## Tuning of HfTi3Si8 (Imm2) toward a target mean nearest-neighbour distance by means of the shear strain between [001] and [010]

The shear strain between [001] and [010] at which the mean nearest-neighbour distance of HfTi3Si8 (Imm2) reaches 2.490 Å, within 0.001 Å, is determined from calculations with MACE-MPA-0 in MACE. Only the settings 0, +1.5, +3 and +4.5 % could be sampled in the runs.

A first run at +1.5 % gives 2.503 Å. As the value is too high and one run gives no indication of the direction to take, the calculation is repeated at +3 %, yielding 2.497 Å. The last two runs define a straight line that meets the target near +4.7 %. The closest setting that can be used is +4.5 %, which gives 2.490 Å. The result therefore agrees with the target of 2.490 Å within the tolerance, so no further runs were made. In total, three runs were required.